A wanted minimum direct gap for SbI3 (R-3) by adjusting the pressure

Sought: the pressure that brings the minimum direct gap of SbI3 (R-3) to 1.839 eV, within 0.020 eV. Each run uses LDA in FLEUR MaX-R8.1. Before these calculations, all structures had been relaxed with PBE+D3(BJ). Only the settings 0, 2, 4 and 8 GPa are available for calculation, and no values in between can be run.

Starting at 0 GPa, the result is 1.935 eV. The search began at the limit of the available settings, and the result there was too high. With only one direction left open, the next run took 4 GPa and returned 1.746 eV.

Drawing a straight line through the last two results puts the target near 2.0 GPa. The run at 2 GPa, the nearest setting, gives 1.830 eV. Since the result is within the tolerance, the search ends.